Si2GeP4 (P2_1/m): the strain along [001] under uniaxial stress needed for a target mean nearest-neighbour distance

Target: a mean nearest-neighbour distance of 2.2630 Å, within 0.0008 Å, for Si2GeP4 (P2_1/m). Setting varied: strain along [001] under uniaxial stress. Method: r2SCAN in GPAW 26.7.0. Only the settings 0, +1.5, +3 and +4.5 % can be computed.

The first run, at 0 %, gives 2.2507 Å.
It is known that stretching a crystal usually moves its atoms apart. The value so far is too low, so the search continues with +3 %, which yields 2.2627 Å.
The value falls within the tolerance, and no further runs are needed.